### Searching crystals that contain mercury for a target maximum zone-centre phonon frequency without LO shift

Using Stillinger-Weber in LAMMPS, we calculate the maximum zone-centre phonon frequency without LO shift of candidates from a set of 12 crystals that contain mercury, one at a time, until one lies within 7.0 cm⁻¹ of 451.3 cm⁻¹.

The table below lists the mean atomic mass of each candidate, which is already known.

| candidate | mean atomic mass (u) |
|---|---|
| CdHg2Te2S (Imm2) | 133.5 |
| ZnHgSeS (Pmm2) | 94.3 |
| Zn2Hg2Te3Se (Pm) | 124.2 |
| Zn3Hg5Se7S (R3m) | 111.5 |
| Hg3SeS2 (I-4m2) | 124.1 |
| ZnHgS2 (R3m) | 82.5 |
| CdHg3Te2Se2 (Pm) | 140.9 |
| HgCdSe2 (P-4m2) | 117.7 |
| Hg6TeS5 (P31m) | 124.3 |
| ZnCdHgSe3 (Imm2) | 102.5 |
| ZnHg3SeS3 (Pm) | 105.3 |
| Zn2Hg2Te3S (Pm) | 118.3 |

Within crystals that contain mercury, earlier results link the two properties. Crystals with a higher mean atomic mass mostly have a lower maximum zone-centre phonon frequency without LO shift, and we pick the next candidate with this in mind.

Our first candidate, ZnHgSeS, gives a maximum zone-centre phonon frequency without LO shift of 423.9 cm⁻¹.

Too low. We pick ZnHgS2, whose mean atomic mass is lower at 82.5 u, and obtain 449.6 cm⁻¹.

That matches the target within the tolerance, and the search ends with this crystal.